Here 12 nitrogen-doped crystals are screened for a substitution energy of 2.5 eV, within 0.1 eV. The substitution energy of each candidate is computed separately with SevenNet-0+D3(BJ) in SevenNet. The table below lists the change in volume per atom for each candidate. The values come from earlier calculations.

\begin{tabular}{lrrr}
\hline
candidate & crystal structure & defect & change in volume (\%) \\
\hline
BiSb3Te4S2 & R3m & N-doped, cell of 30 atoms & -1.99 \\
BaTiO3 & Pmm2 & N-doped, +0.8\% biaxial strain in the (100) plane, cell of 40 atoms & 0.56 \\
SiGe4Sn & P3m1 & N-doped, cell of 36 atoms & -3.35 \\
BiSbO4 & Cmmm & N-doped, cell of 24 atoms & -0.72 \\
Na4SeSO8 & F222 & N-doped, cell of 28 atoms & 1.36 \\
YPO4 & I4\_1/amd & N-doped, cell of 36 atoms & 0.67 \\
La5YO9 & Cm & N-doped, cell of 30 atoms & 0.64 \\
InCuO2 & R-3m & N-doped, cell of 28 atoms & -0.12 \\
NaTi2BiO6 & C2/m & N-doped, cell of 30 atoms & -1.51 \\
HfO2 & P4\_2/mnm & N-doped, cell of 24 atoms & 0.88 \\
Mg2ZnO3 & Immm & N-doped, cell of 30 atoms & 0.64 \\
MgZnO2 & Cm & N-doped, cell of 32 atoms & 0.47 \\
\hline
\end{tabular}

Within nitrogen-doped crystals, earlier results show a trend. Those whose change in volume per atom is larger mostly have a substitution energy that is higher. This trend guides which candidate is taken next.

The first candidate is N-doped Na4SeSO8. Its substitution energy comes out as 4.6 eV.

Since the result lies above the target, a crystal with a smaller change in volume per atom is taken next: N-doped BiSbO4, at −0.72 %, which gives 3.9 eV.

The result is above the target. The next candidate, N-doped BiSb3Te4S2, has a smaller change in volume per atom of −1.99 % and gives 2.6 eV.

The result meets the target of 2.5 eV within the tolerance. This crystal is the one sought, and the search ends after three runs.